**Matching a wanted change in volume per atom among point defects in crystals that contain carbon**

Which of 16 point defects in crystals that contain carbon has a change in volume per atom of 1.56 %, within 0.30 %? We calculate the change in volume per atom of one candidate at a time with PBE in VASP. From earlier calculations, the distance to the site's neighbours of each candidate is known. The values are as follows.

<table>
<tr><th>candidate</th><th>crystal structure</th><th>defect</th><th>mean distance to neighbours (Å)</th></tr>
<tr><td>TiSiC2</td><td>P3m1</td><td>P-doped, cell of 48 atoms</td><td>2.40</td></tr>
<tr><td>Hf2CN</td><td>C2</td><td>Se-doped, cell of 36 atoms</td><td>2.53</td></tr>
<tr><td>Al2CO</td><td>Ima2</td><td>Se-doped, cell of 32 atoms</td><td>2.36</td></tr>
<tr><td>ZrNbCN</td><td>P4/mmm</td><td>12.5% V</td><td>2.20</td></tr>
<tr><td>CoCO3</td><td>R-3c</td><td>Ni-doped, cell of 40 atoms</td><td>2.10</td></tr>
<tr><td>Ti4WC5</td><td>R-3m</td><td>20% N</td><td>2.19</td></tr>
<tr><td>Sc2Nb2BC</td><td>Cm</td><td>25% Hf</td><td>2.32</td></tr>
<tr><td>ZrHfCN</td><td>R3m</td><td>Sn-doped, cell of 28 atoms</td><td>2.35</td></tr>
<tr><td>TaC</td><td>WC type</td><td>S-doped, cell of 36 atoms</td><td>2.44</td></tr>
<tr><td>Ti5CN4</td><td>I4/m</td><td>20% Mn</td><td>2.14</td></tr>
<tr><td>Zr3C2</td><td>R3m</td><td>25% Si</td><td>2.88</td></tr>
<tr><td>NbVCN</td><td>R3m</td><td>Cl-doped, cell of 28 atoms</td><td>2.51</td></tr>
<tr><td>Nb3AlCN3</td><td>Pmm2</td><td>P-doped, cell of 32 atoms</td><td>2.40</td></tr>
<tr><td>Ti2NbCN2</td><td>P3m1</td><td>Se-doped, cell of 24 atoms</td><td>2.46</td></tr>
<tr><td>Hf6TaC7</td><td>C2/m</td><td>14.3% B</td><td>2.37</td></tr>
<tr><td>Ta2NbC3</td><td>Immm</td><td>Ti-doped, cell of 30 atoms</td><td>2.22</td></tr>
</table>

Among point defects in crystals that contain carbon, a larger distance to the site's neighbours mostly goes with a larger change in volume per atom, according to earlier results. The search uses this to pick its next candidate.

The search starts with Sn-doped ZrHfCN. Its change in volume per atom is 0.61 %.

The result falls short. The next candidate, P-doped TiSiC2, has a larger distance to the site's neighbours of 2.40 Å and yields 1.52 %.

With that, the search finds its crystal and ends.